**The strain along the line at right angles to a shortest lattice vector under uniaxial stress needed for a given band gap of In6TeSe4S (single layer)**

For In6TeSe4S (single layer), the task is to find the strain along the line at right angles to a shortest lattice vector under uniaxial stress at which the band gap comes to 1.855 eV, give or take 0.010 eV. The runs were done with r2SCAN in GPAW 26.7.0. One thing to be aware of is that the setting cannot be varied freely. Runs are possible at 0, +0.8, +1.6 and +3.2 % and at no other values.

I started at 0 %, which gives 1.893 eV. Starting at an extreme setting has a useful consequence here: the value was too high, so every remaining candidate lies on the same side. The next run used +1.6 % and returned 1.793 eV. Drawing a straight line through the last two results puts the target at roughly +0.61 %. The closest setting I could use is +0.8 %, and it gives 1.849 eV. That is within the tolerance, so the search stops here.